**Finding the share of Ba replaced by Sr at which BaClF (P4/nmm) reaches a target mean nearest-neighbour distance**

The question: at which share of Ba replaced by Sr does the mean nearest-neighbour distance of BaClF (P4/nmm) reach 2.7577 Å, within 0.0080 Å? We answer it with SevenNet-l3i5+D3(BJ) calculations in SevenNet. Only 0, 25, 50, 75 and 100 % can be used as settings.

The search begins at 75 %, where the value is 2.7124 Å. This is too low. One run does not show which way to go. So a second run is made at 50 %. It gives 2.7391 Å.

Draw a straight line through the last two points. It hits the target near 33 %. The next run is at 25 % and gives 2.7632 Å. This meets the target of 2.7577 Å. The search took three runs.